Using tblite with GFN1-xTB, I determine at which biaxial strain in the (001) plane the density of SiGe4Sn3 (P-43m) is 5.222 g/cm³, to within 0.005 g/cm³. The set of settings I can compute is fixed to -0.8, 0, +0.8 and +1.6 %, and no other setting can be checked.

Run 1 is at -0.8 %. It gives 5.284 g/cm³.

The last run left the value too high. Given that stretching a crystal usually lowers its density, the next setting should be +0.8 %. With it I get 5.219 g/cm³. This is within the tolerance, so I stop here.